The aim is to find the biaxial strain in the (001) plane at which the density of FeNi3 (Cu3Au type) reaches 8.65 g/cm³, within 0.01 g/cm³. This is determined by calculations with HSE06 in the unnamed plane-wave code. Runs are restricted to the settings -1.2, 0, +1.2 and +2.4 %.

Starting at 0 %, the calculation gives 8.55 g/cm³. At this stage the result was too low. It is known that stretching a crystal usually lowers its density. Accordingly, the search moved to -1.2 %, where the calculated value was 8.65 g/cm³. This satisfies the tolerance. In total the search comprised two runs.